### Finding the share of Cd replaced by Sr at which CdF2 (fluorite) reaches a target electronic permittivity

At which share of Cd replaced by Sr the electronic permittivity of CdF2 (fluorite) comes to 2.33, within 0.03, is settled here by calculations with PBEsol in VASP. Within this work, runs are possible at 0, 25, 50, 75 and 100 % and at no other settings.

At 0 %, the first run yields 2.87. A value that is too high at an end of the range leaves just one direction to go. So the search moves to 50 %. This run gives 2.55.

Linear estimation from the last two runs gives about 84 %. Of the available settings, 75 % lies nearest, and it yields 2.41. According to a linear estimate from the last two runs, the target lies near 89 %. The closest available setting, 100 %, gives 2.28. Between the neighbouring settings 75 % and 100 %, the results bracket the target of 2.33 without either falling inside the tolerance. The search therefore finds no suitable setting. Closest is 100 %, which gives 2.28, and a straight line between the two results meets the target at about 90 %.